# Mean nearest-neighbour distance of TiTe (WC type) versus share of Ti replaced by Hf: search for a target value

We search for the share of Ti replaced by Hf that brings the mean nearest-neighbour distance of TiTe (WC type) to 2.79 Å, within 0.01 Å, using PBEsol calculations in the unnamed code. Calculations are available only at 0, 33.3, 50, 83.3 and 100 %.

A first run at 83.3 % gives 2.83 Å. Since the value is too high and one point gives no direction, 50 % is tried next, giving 2.81 Å.

The change went the right way but fell short, so the next run is at 33.3 %, giving 2.79 Å. This satisfies the target within tolerance, and the search ends.

All runs so far, in chronological order:

| share replaced (%) | mean nearest-neighbour distance (Å) |
|---|---|
| 83.3 | 2.83 |
| 50 | 2.81 |
| 33.3 | 2.79 |